For Pt (fcc), the share of Pt replaced by Rh is varied until the mean nearest-neighbour distance reaches 2.7337 Å, within 0.0050 Å. Each value comes from PBEsol in Quantum ESPRESSO. Runs are restricted to 0, 25, 50, 75 and 100 %, and no other settings can be requested.

At 50 %, the calculation gives 2.7188 Å.

The value is too low. With a single point the direction is unclear, so we try 0 %, which gives 2.7666 Å.

From a linear estimate the target lies at about 34 %. Running at the nearest setting, 25 %, yields 2.7437 Å.

The closest result is 2.7437 Å for 25 %, which is still outside the tolerance. Its neighbour setting gives a result on the other side of 2.7337 Å, so the target lies between 25 % and 50 %. A straight line through both results crosses the target at about 35 %.